Matching a wanted volume per atom within crystals of three elements

We search 11 crystals of three elements for a volume per atom of 8.779 Å³, within 0.600 Å³. Each candidate is calculated in turn with TM in VASP.

The known mean atomic mass of the candidates is as follows.

| candidate | mean atomic mass (u) |
|---|---|
| CoPtSi (half-Heusler) | 94.0 |
| KCdP (P4/nmm) | 60.8 |
| NbCo2Pt (Heusler) | 101.5 |
| Zn3PbTe4 (Pm-3m) | 114.2 |
| VCrB2 (Amm2) | 31.1 |
| Zr3W2N5 (P-6m2) | 71.1 |
| ZrGeO3 (cubic perovskite) | 42.4 |
| MgHgSe2 (P-4m2) | 95.7 |
| InNiBi (half-Heusler) | 127.5 |
| GaMo2C (P6_3/mmc) | 68.4 |
| CeSnO4 (R-3m) | 53.8 |

Earlier results for crystals of three elements show that those with a higher mean atomic mass mostly have a larger volume per atom. This guides the choice of candidate.

For CoPtSi, the first candidate, the volume per atom is 13.477 Å³.

This lies above the target. We therefore try Zr3W2N5, whose mean atomic mass is lower, at 71.1 u. Its result is 11.333 Å³.

A linear estimate from the last two results points to a mean atomic mass near 43.8 u. The closest remaining candidate is ZrGeO3 (42.4 u). Its result is 13.889 Å³.

The calculation for ZrGeO3 moved away from the target. So the rule based on the mean atomic mass does not always hold. The search proceeds. Since the result is too high, VCrB2 comes next. Its mean atomic mass of 31.1 u is lower. The calculation gives 8.548 Å³.

The crystal matches the target within the tolerance. The search ends.